The question here is which volume per atom sets the pressure of V (Pm-3m) to 18 GPa, within 2 GPa, and we answer it with BLYP calculations in VASP. Calculations are possible at 13.365, 13.973, 14.58, 15.188 and 16.403 Å³ and at no intermediate or further settings.

The first run, at 13.973 Å³, gives 13 GPa. The value so far is too low. Since a smaller volume means a higher pressure, the next run moves to 13.365 Å³, which gives 21 GPa. Neither 13.365 Å³ nor 13.973 Å³ gives a result within the tolerance, although the target of 18 GPa lies between them and no setting exists in between. The nearest result belongs to 13.365 Å³, with 21 GPa, and a straight line through both results meets the target at approximately 13.59 Å³.